Search among crystals that contain bismuth for a specified density

Among 14 crystals that contain bismuth, the one with a density of 9.6 g/cm³, within 0.2 g/cm³, was sought. The density was calculated for one candidate at a time with PBEsol in SIESTA 5.4.2. The candidates are listed below together with their known mean atomic mass.

\begin{tabular}{lrr}
\hline
candidate & structure & mean atomic mass (u) \\
\hline
InBi2 & P6/mmm & 178 \\
Ga6BiSbAs4 & P-4m2 & 87 \\
NaBi3 & Cu3Au type & 162 \\
GaInBiSb & R3m & 129 \\
KHf2BiO6 & I-42m & 70 \\
AlHgBiTe4 & I-4 & 135 \\
CsKAgBiBr6 & F-43m & 97 \\
AgBi3As2Te2 & P-4m2 & 142 \\
Sr2TaBiO6 & R-3 & 66 \\
GaBi & rock salt & 139 \\
Sr2NbBiO6 & P4/mmm & 57 \\
LaBiO4 & C2/c & 69 \\
PdBi2 & C2/m & 175 \\
AlBiAsP & P3m1 & 85 \\
\hline
\end{tabular}

The selection was guided by earlier results for crystals that contain bismuth, in which a higher mean atomic mass is mostly accompanied by a higher density.

The calculation for GaBi, taken first, gave 8.9 g/cm³. Too low a result led to the choice of a crystal with a higher mean atomic mass, namely AgBi3As2Te2 (142 u), which yielded 6.6 g/cm³. Against the rule of thumb, AgBi3As2Te2 led away from the target. The mean atomic mass is thus not the sole factor, and further candidates were considered. A crystal with a higher mean atomic mass was needed after this low value, and InBi2, at 178 u, was calculated, giving 9.7 g/cm³. The search was accordingly concluded, this crystal being the one that was looked for.